Locating the biaxial strain in the (001) plane at which MgAlGaO4 (Imma) attains a given volume per atom

At which biaxial strain in the (001) plane does the volume per atom of MgAlGaO4 (Imma) come to 10.09 Å³, to within 0.02 Å³? This question is addressed through PBE calculations carried out in VASP. It should be noted that results can be obtained only at -2, -1, 0, +1 and +2 %.

The initial run was made at -1 % and produced 10.17 Å³.

The value obtained so far is too high. Since stretching a crystal usually gives it more volume, the next run was made at -2 %, which gives 10.08 Å³. This value agrees with the target of 10.09 Å³ within the tolerance, and the search ends here.